Screening crystals that contain aluminium by minimum direct gap

Our task is to find, among 12 crystals that contain aluminium, a crystal with a minimum direct gap of 0.62 eV, within 0.07 eV. Each candidate gets its own RPBE calculation in GPAW.

The mean atomic mass is known for each crystal, and we list it below:

```
candidate	mean atomic mass (u)
InAlN2 (R-3m)	42
AlIn3N4 (P-43m)	53
Al5InSb6 (P3m1)	82
Al2SbAs (P-4m2)	63
Al2SbAs (P3m1)	63
Al3GaSb2As2 (Fmm2)	68
Al5InP6 (P3m1)	36
Al5InAs6 (P3m1)	58
Al2InAs3 (P3m1)	66
AlSb (wurtzite)	74
AlGa2As2P (Imm2)	58
GaAlSb2 (P-4m2)	85
```

Here the mean atomic mass helps us. For crystals that contain aluminium, earlier results show that a higher mean atomic mass mostly means a smaller minimum direct gap, so we pick candidates accordingly.

The first candidate is Al5InP6, which gives 1.99 eV.

Since we're above the target, we try Al3GaSb2As2, with its higher mean atomic mass of 68 u. It gives 0.54 eV.

A straight line through the last two results puts the target at a mean atomic mass of about 66 u. Of the crystals left, Al2InAs3 comes nearest, at 66 u, and gives 0.63 eV.

This crystal fits 0.62 eV, and the search ends here after three runs.